The band gap of MoSeS (P-3m1) depends on the number of layers. We look for the setting that gives 1.31 eV, within 0.05 eV. Each run uses r2SCAN+rVV10 in VASP. The geometries are those relaxed with PBE+D3(BJ), not with the method used for the values. The runs exist for 1, 2, 3 and 4 layers, and for no other settings.

At 3 layers the calculation gives 0.83 eV.

The value is too low. One run does not show which way to go, so we try 2 layers. It gives 1.34 eV.

The search ends here. 2 layers gives 1.34 eV, which meets the target of 1.31 eV.